On the biaxial strain in the (001) plane required for a chosen mean nearest-neighbour distance in Ta (P4_2/mnm)

The aim is to find the biaxial strain in the (001) plane at which Ta (P4_2/mnm) has a mean nearest-neighbour distance of 2.7173 Å, to within 0.0010 Å. Each run uses EAM in LAMMPS 22 Jul 2025. The accessible settings are limited to -1, -0.5, 0, +0.5 and +1 %.

The first run, at 0 %, gives 2.7150 Å. So far the result is too low. It is known that stretching a crystal usually moves its atoms apart. The search therefore moves to +1 %, which gives 2.7259 Å. The target lies between the results at 0 % and +1 %. The next run, at +0.5 %, gives 2.7204 Å. The search ends without a match. Settings 0 % and +0.5 % are neighbours, and their results bracket the target of 2.7173 Å. Neither is within the tolerance. The nearest result is 2.7150 Å, from 0 %. Linear interpolation places the target at about +0.21 %.